At what pressure does WMoO6 (Imma) have a density of 5.82 g/cm³, within 0.01 g/cm³? Calculations with PBEsol in GPAW answer this. Runs exist for 0, 2, 4 and 6 GPa only.

At 0 GPa, the starting point, the result is 5.60 g/cm³. The value so far is too low. Since pressure raises the density, the next setting is 2 GPa, on the side this points to. It gives 5.68 g/cm³.

The last two runs, joined by a straight line, point to roughly 5.5 GPa. 6 GPa is the closest setting available and yields 5.82 g/cm³. That result meets the target of 5.82 g/cm³ within the tolerance, so no further runs are needed.